Here is our question. At which biaxial strain in the (10-10) plane does the density of AlGa3SbP3 (P3m1) reach 4.08 g/cm³, within 0.01 g/cm³? We answer it with GFN1-xTB calculations in tblite 0.8.0. Keep in mind that only a few settings are available. They are -3, -1.5, 0, +1.5 and +3 %.

First we try 0 %. We obtain 4.01 g/cm³.

The current value is too low. Here the physics helps, since stretching a crystal usually lowers its density. The next setting is therefore -1.5 %. It gives 4.08 g/cm³. We have hit the target within the tolerance. The search is over.